At what pressure does the volume per atom of Ba3Sn2Te7 (I4/mmm) reach 37.304 Å³, to within 0.100 Å³? We answer this with calculations using r2SCAN in the unnamed code. Calculations can only be run at the following settings: 0, 0.5, 1 and 2 GPa.

A first run at 1 GPa yields 37.064 Å³.

At this stage the value is too low. We know that pressure lowers the volume per atom, so we move to 0.5 GPa and obtain 37.593 Å³.

The target of 37.304 Å³ lies between the results for 0.5 GPa and 1 GPa, which are neighbouring settings, but neither result falls within the tolerance. The closer of the two is 1 GPa, with 37.064 Å³. A straight line between the two results would reach the target at about 0.77 GPa.